At which biaxial strain in the (001) plane does the volume per atom of AlF3 (ReO3 type) come to 11.641 Å³, within 0.040 Å³? Calculations with r2SCAN+D3(BJ) in GPAW are used to answer this. Runs can be performed at -2, -1, 0, +1 and +2 %, and at no other setting.

The first run, at 0 %, gives 11.756 Å³. It is known that stretching a crystal usually gives it more volume. As the value was too high, the search moved to -1 %, and the result was 11.553 Å³. Neither -1 % nor 0 % gives a result within the tolerance of the target value, although the target of 11.641 Å³ lies between their results and no setting lies between them. The best available result is 11.553 Å³, at -1 %. By linear interpolation, the target would be reached near -0.6 %.